Our question is at what biaxial strain in the (001) plane the in-plane stress of GeO2 (rutile) reaches 2.6 GPa, allowing a tolerance of 0.6 GPa. To answer it, we run calculations with CHGNet 0.3.0 in the chgnet package. Only -2, -1, +1 and +2 % are available as settings for the runs, and any answer must be chosen from among them.

We begin with a first run at -1 %, which gives -3.5 GPa. Because the current value is too low, we need to push it the other way. Here a basic physical fact helps: more stretching needs more tensile stress. Following it, we choose +2 % and obtain 4.7 GPa. Using a straight line through the last two points, we estimate that the target lies at about +1.2 %. The run at +1 %, the nearest available setting, yields 2.5 GPa. The result lies within the tolerance, which means the search is finished. Reaching 2.6 GPa took three runs.